Selection of a crystal with a given band gap from a set of crystals that contain gallium

Which of 15 crystals that contain gallium has a band gap of 0.537 eV, to within 0.100 eV, is determined by calculating one candidate after another with PBE in CP2K.

The candidates are listed below together with their volume per atom, taken from earlier calculations.

```
candidate     structure  volume per atom (Å³)
MnCr3GaIn          P4mm                13.479
Al2GaAs2P          P3m1                22.793
AlGa3Sb3As           Cm                28.734
AlGa2Sb2As         Imm2                27.903
Al2Ga2InSb5         R3m                31.545
AlGaSbP              Pm                25.309
NbGaPb2O6          Amm2                13.442
Al2GaN3           I-4m2                11.038
Al2GaAs3          I-4m2                23.648
AlGaSe3              Cm                23.240
GaInBi2          P4/mmm                28.572
GaPd3        Cu3Au type                15.203
Ga3Sb2P          I4/mmm                22.677
GaIn3As2P2           Pm                26.789
Al2GaN3           P-3m1                 8.897
```

Candidates were chosen with reference to earlier results for crystals that contain gallium, which show that a larger volume per atom mostly goes with a smaller band gap. The first candidate is Al2Ga2InSb5, for which a band gap of 0.000 eV is obtained. Since the value is too low, the search moves to a smaller volume per atom. For AlGa2Sb2As, with 27.903 Å³, 0.237 eV is obtained. Based on a straight line through the last two values, the target lies at a volume per atom of approximately 23.293 Å³. The closest candidate not yet calculated is AlGaSe3, at 23.240 Å³, and its result is 0.570 eV. As this value lies within the tolerance of the target, the search among the crystals was concluded with this candidate.